At which share of O replaced by As does the lattice parameter c of SnO2 (rutile) come to 3.22 Å, within 0.01 Å? Calculations with r2SCAN+D3(BJ) in the unnamed code answer this. Only the settings 0, 3.12, 6.25 and 12.5 % are available for this search.

The search begins at 6.25 %, which yields 3.25 Å. Too high so far. Since one run cannot show the direction, the search tries 12.5 % next, which gives 3.31 Å.

A straight line through the two latest results meets the target near 3.1 %. The closest available setting is 3.12 %, which gives 3.22 Å. The value falls within the tolerance of the target, which ends the search.

All runs appear below in the sequence in which they were carried out.

| share replaced (%) | c (Å) |
|---|---|
| 6.25 | 3.25 |
| 12.5 | 3.31 |
| 3.12 | 3.22 |